ScAlCl6 (single layer): biaxial strain in its plane for a specified mean nearest-neighbour distance

For ScAlCl6 (single layer), the biaxial strain in its plane giving a mean nearest-neighbour distance of 2.356 Å, within 0.001 Å, is located through SCAN calculations in VASP. Runs are possible only at 0, +0.75, +1.5 and +3 %.

A first calculation at 0 % yields 2.347 Å. The value is too low. Since stretching a crystal usually moves its atoms apart, the next run uses +0.75 %, which gives 2.352 Å. A straight-line estimate gives about +1.35 %. The nearest setting, +1.5 %, yields 2.356 Å. The result lies within the tolerance, and no further runs are needed.